For 14 crystals that contain strontium I look for a formation energy of -0.5998 eV/atom, allowing 0.0900 eV/atom. The formation energy is calculated in VASP with PBEsol, one candidate after another. The following table collects the volumes per atom of the candidates, taken from earlier calculations.

```
candidate    structure  volume per atom (Å³)
SrZnAsF         P4/nmm                 18.73
Sr6GeSnO2         Imm2                 25.84
SrCa3In2Pd4         P1                 23.02
SrHfS3            P3m1                 22.67
SrTi2PbO6         Imm2                 12.07
SrSn3Te4         Pm-3m                 32.53
SrHfCO            P3m1                 18.27
SrSc2NbO6          R32                 12.58
Sr2HfTiN4         C2/m                 13.27
Sr2TlCdHg4        R-3m                 25.81
SrLaFe2O6          R32                 11.01
SrCoSeO           Cmcm                 17.51
SrEuVO4           I4mm                 12.65
SrCaMg4Sb4        C2/m                 28.81
```

Earlier results for crystals that contain strontium show that those with a larger volume per atom mostly have a higher formation energy, and I use this to guide the choice.

Beginning with SrSc2NbO6, I get -2.9827 eV/atom.

The result stays under the target, so the next candidate should have a larger volume per atom. For SrSn3Te4, with 32.53 Å³, I get -0.6201 eV/atom.

The search is complete after two runs, since this is the crystal sought.